## Locating a desired basal-plane lattice thermal conductivity at 300 K among crystals of space group P-31m

Among 8 crystals of space group P-31m, one with a basal-plane lattice thermal conductivity at 300 K of 11 W/(m K), within 1 W/(m K), was searched for by calculating candidates one by one with PBEsol in VASP 6.6.1.

The Debye temperature of each candidate, known from earlier calculations, is listed in the following table.

| candidate | elastic Debye temperature (K) |
|---|---|
| CdAs2O6 | 491.15 |
| SrSb2O6 | 403.96 |
| SrBi2O6 | 300.28 |
| PbAs2O6 | 425.63 |
| HgAs2O6 | 360.68 |
| CdP2O6 | 651.22 |
| BaSb2O6 | 362.24 |
| SrAs2O6 | 506.69 |

In earlier results for crystals of space group P-31m, those with a higher Debye temperature were mostly found to have a higher basal-plane lattice thermal conductivity at 300 K, and the candidates were selected accordingly.

With SrBi2O6 as the first candidate, the basal-plane lattice thermal conductivity at 300 K is 6 W/(m K). Next, SrSb2O6 was chosen for its higher Debye temperature of 403.96 K, since the previous value was too low. It yields 11 W/(m K). The search among crystals stopped here, with the sought crystal identified after two runs.